For Li2MgMnPd4 (R-3m), I searched for the biaxial strain in the (0001) plane that brings the volume per atom to 14.14 Å³ ± 0.03 Å³. All runs used PET-OMat-S in UPET 0.3.1. I can only run calculations at the following settings: -3.6, -2.4, -1.2 and 0 %.

I began with a run at −3.6 %, which gave 13.94 Å³. The value so far is too low. Since stretching a crystal usually gives it more volume, I moved to −1.2 %, which gave 14.34 Å³. From a straight line through the last two runs I expected the target near −2.4 %. The run at −2.4 %, the nearest setting, gave 14.13 Å³. The result lies within the tolerance of the target, so no further runs are needed.